One at a time, 13 crystals that contain cadmium are calculated with PBE+D3 in CP2K until one has an effective hole mass of 2.569 mₑ, within 0.090 mₑ.

The table lists the band gap for each candidate, taken from earlier calculations.

| candidate | structure | band gap (eV) |
|---|---|---|
| ZnCd3SeS3 | Amm2 | 1.0 |
| ZnCdSn2O6 | R3 | 0.9 |
| Mg2Cd2Te3Se | C2 | 1.3 |
| Zn2CdTe3 | P3m1 | 0.8 |
| Zn2CdSe3 | P3m1 | 0.7 |
| Cd4B3SbO10 | Cm | 1.9 |
| ZnCd4Se5 | Imm2 | 0.6 |
| CdZnS2 | P-4m2 | 1.4 |
| CdHgBr4 | P-4m2 | 1.7 |
| Zn3CdSeS3 | Amm2 | 1.1 |
| ZnCd4Te5 | Imm2 | 0.7 |
| Cd2SeS | R3m | 0.7 |
| MgCdTeSe | I2_12_12_1 | 1.2 |

Among crystals that contain cadmium, a larger band gap has mostly gone with a larger effective hole mass in earlier results. The search uses this as a guide, within crystals that contain cadmium. ZnCd4Se5 is calculated first and gives 0.164 mₑ. The result falls short. Choosing a larger band gap leads to CdHgBr4 (1.7 eV), which gives 0.832 mₑ. Since the value is too low, Cd4B3SbO10 is chosen for its larger band gap of 1.9 eV. Its result is 2.655 mₑ. Having found the crystal that meets the target, the search stops after three runs.